## Tuning the volume per atom of Cs3I2Br (P4/mmm) by biaxial strain in the (001) plane

My aim in this section is to find the biaxial strain in the (001) plane at which Cs3I2Br (P4/mmm) attains a volume per atom of 43.69 Å³, to within 0.05 Å³. The calculations were done with PBEsol, using GPAW. The available data are limited to the settings 0, +0.5, +1 and +1.5 %.

A first calculation at +1.5 % yields 44.33 Å³.

The value so far is too high. Since stretching a crystal usually gives it more volume, I move to +1 %, which gives 43.99 Å³.

The straight line through the previous two results meets the target near +0.56 %. I chose +0.5 % as the closest setting and obtained 43.66 Å³.

That is close enough to 43.69 Å³, and the search is complete.